One at a time, 13 crystals that contain rhodium are examined with PBEsol in VASP to find a crystal whose density comes to 8.153 g/cm³, within 0.300 g/cm³. The table below gives the known mean atomic mass of every candidate.

\begin{tabular}{lrr}
\hline
candidate & structure & mean atomic mass (u) \\
\hline
Cu3Rh & Cmme & 73 \\
Al3Rh2Ir & C2/m & 80 \\
Rh3W & P6\_3/mmc & 123 \\
Al4Ni3Rh & P4/mmm & 48 \\
Al8CoRh2IrRu4 & Cmmm & 67 \\
AlCoRh & P3m1 & 63 \\
RhBi2 & P2\_1/c & 174 \\
CoCu2RhIr2 & Pmm2 & 112 \\
Nb6PtRh & P4/mmm & 107 \\
TaAl2Rh & P4/mmm & 84 \\
Fe3Ni2Rh & P3m1 & 65 \\
AlRh & WC type & 65 \\
MnZnNiRh & Pmmm & 70 \\
\hline
\end{tabular}

In crystals that contain rhodium, as earlier calculations show, a higher mean atomic mass mostly coincides with a higher density. The search takes this tendency as its guide.

Calculated first, CoCu2RhIr2 has a density of 14.776 g/cm³. The result exceeds the target, and the search turns to a lower mean atomic mass. The choice is Al4Ni3Rh, at 48 u, which yields 6.632 g/cm³. A linear estimate from the last two results gives a mean atomic mass of about 60 u. AlCoRh is nearest among those left. Its mean atomic mass is 63 u, and it gives 8.341 g/cm³. The result identifies this crystal as the one sought, which concludes the search.